Finding the strain along [100] under uniaxial stress that gives Ni3Cu5Pt2 (C2/m) its wanted density

The task: find the strain along [100] under uniaxial stress that gives Ni3Cu5Pt2 (C2/m) a density of 11.80 g/cm³, within 0.01 g/cm³. We use PET-OMat-S in UPET. The available runs use -3, -1.5, 0, +1.5 and +3 %, and nothing lies in between.

The search begins at 0 %, which gives 11.94 g/cm³.

So far the value is too high. We know that stretching a crystal usually lowers its density. This points to +3 % as the next setting, and it yields 11.80 g/cm³. With this value inside the tolerance, no further run is needed.